The biaxial strain in the (10-10) plane is sought at which the volume per atom of Si3N4 (P6_3/m) comes to 10.213 Å³ (tolerance 0.010 Å³). Method: non-SCC DFTB in DFTB+. Only the settings -2.4, -1.6, -0.8 and 0 % are available for runs.

A first run at 0 % yields 10.465 Å³. Value too high. Since stretching a crystal usually gives it more volume, next: -1.6 %, giving 10.296 Å³. A straight line through the last two runs reaches the target near -2.39 %. The nearest available setting, -2.4 %, gives 10.210 Å³. The result is close enough to 10.213 Å³, so the search is complete after three runs.

Here are the runs in the order they were carried out.

| strain (%) | volume per atom (Å³) |
|---|---|
| 0 | 10.465 |
| -1.6 | 10.296 |
| -2.4 | 10.210 |